The band gap of 14 crystals that contain oxygen is computed candidate by candidate at the MS2 level in VASP until a value of 2.039 eV within 0.200 eV is obtained. Below, the candidates are given with the formation energy known from earlier calculations.

| candidate | structure | formation energy (eV/atom) |
|---|---|---|
| NbPb2BiO6 | Pmm2 | -1.68 |
| TiNbPb2O6 | Pmm2 | -2.26 |
| K2Y2S3O | Pm | -2.22 |
| ScNbO4 | P-4m2 | -3.04 |
| Sb2SeO2 | I4/mmm | -0.96 |
| Sr2TaAlO6 | Fm-3m | -3.26 |
| Hf2SiGeO8 | I-4m2 | -3.07 |
| KLiNb2O6 | R32 | -2.63 |
| YVO4 | I4_1/amd | -3.16 |
| KNbO3 | P4mm | -2.55 |
| HfSi2SnO8 | I-4m2 | -2.83 |
| TaSbO5 | P2/m | -2.18 |
| AlInO3 | cubic perovskite | -2.06 |
| Y3ScO | Pm-3m | -1.18 |

Among crystals that contain oxygen, a smaller band gap has mostly been found together with a higher formation energy in earlier work. The selection is guided accordingly.

Calculation of the first candidate, Sb2SeO2, gives 0.000 eV. The result lies below the target, and the next candidate is therefore NbPb2BiO6, whose formation energy is lower at -1.68 eV/atom. A value of 1.482 eV is obtained. Taking a straight line through the preceding two results, a formation energy near -1.95 eV/atom is predicted. Among the remaining crystals, AlInO3 (-2.06 eV/atom) is nearest and yields 0.000 eV. Contrary to expectation, the result for AlInO3 departs further from the target. The formation energy thus provides only a partial guide, and the search goes on. A lower formation energy is sought next because the value is too low, and ScNbO4, with a formation energy of -3.04 eV/atom, gives 1.963 eV. With this value, the target of 2.039 eV is reached, and this crystal was taken as the answer after four runs.